## Li7TaO6 (R3): finding the biaxial strain in the (0001) plane that gives a chosen mean nearest-neighbour distance

The target is a mean nearest-neighbour distance of 1.961 Å for Li7TaO6 (R3), to within 0.001 Å. Runs with MACE-MPA-0 in MACE at different values of the biaxial strain in the (0001) plane are used to locate it. The available settings for this search are 0, +0.5, +1 and +1.5 %, so the answer has to be taken from these alone.

We begin at 0 %, which yields 1.953 Å. With the value too low, the choice of the next setting follows from the fact that stretching a crystal usually moves its atoms apart. Accordingly, +1 % is tried next, and it yields 1.969 Å.

From a straight line through the latest two values, the target falls at roughly +0.50 %. Running the nearest setting, +0.5 %, gives 1.961 Å. Since this matches the target of 1.961 Å within the tolerance, no further runs are needed.

The table below lists all runs described above, in the order in which they were made.

\begin{tabular}{lr}
\hline
strain (\%) & mean nearest-neighbour distance (Å) \\
\hline
0 & 1.953 \\
1 & 1.969 \\
0.5 & 1.961 \\
\hline
\end{tabular}